The formation energy of 10 crystals that contain cadmium is calculated one candidate at a time, with r2SCAN+D4 in the unnamed plane-wave code, until one comes within 0.060 eV/atom of -0.526 eV/atom. For each candidate, the mean nearest-neighbour distance has been determined in earlier calculations:

| candidate | mean nearest-neighbour distance (Å) |
|---|---|
| SrCd2O3 (Immm) | 2.279 |
| GaInCdO4 (Imma) | 2.050 |
| ZnCd5Te4Se2 (P3m1) | 2.702 |
| Cd8TeSe3S4 (Pm) | 2.578 |
| Zn3Cd2SeS4 (I-4m2) | 2.408 |
| Zn4Cd4TeSe3S4 (Pm) | 2.442 |
| Ga4CdBi4S (R3m) | 2.634 |
| Cd2SeS (I-42d) | 2.566 |
| Cd5SeS4 (R3m) | 2.544 |
| AlGa2Cd3Bi3Te3 (Cm) | 2.728 |

The choice was guided by a trend found in earlier results for crystals that contain cadmium: where the mean nearest-neighbour distance is larger, the formation energy is mostly higher as well. The search begins with Cd8TeSe3S4, which gives -0.757 eV/atom. The result lies below the target, so ZnCd5Te4Se2, whose mean nearest-neighbour distance is larger at 2.702 Å, is calculated next. It yields -0.589 eV/atom. A straight line through the last two results puts the target at a mean nearest-neighbour distance of about 2.748 Å. Of the remaining candidates, AlGa2Cd3Bi3Te3 comes nearest, with 2.728 Å, and gives -0.245 eV/atom. Within the set of candidates, the search produced no match. According to the results and the rule governing the search, a mean nearest-neighbour distance between 2.702 Å and 2.728 Å would be required. No untried candidate has a value in this interval. The result closest to it was -0.589 eV/atom, for ZnCd5Te4Se2.